To find the share of Se replaced by S for which the lattice parameter a of BiSbTeSe2 (single layer) is 4.0694 Å (within 0.0040 Å), I ran a series of PBEsol calculations in the unnamed code. Only 0, 12.5, 50, 75 and 100 % can be used as settings.

The first run, at 100 %, gives 4.0504 Å. The value from the first run, taken at an end of the range, was too low. The settings left to try all lie on the same side of it. Of these, 50 % is next, with a result of 4.0914 Å. Drawing a straight line through the two most recent results puts the target at roughly 77 %. The nearest setting I can use is 75 %. It gives 4.0714 Å. The value is within the tolerance, so the search was complete after three runs.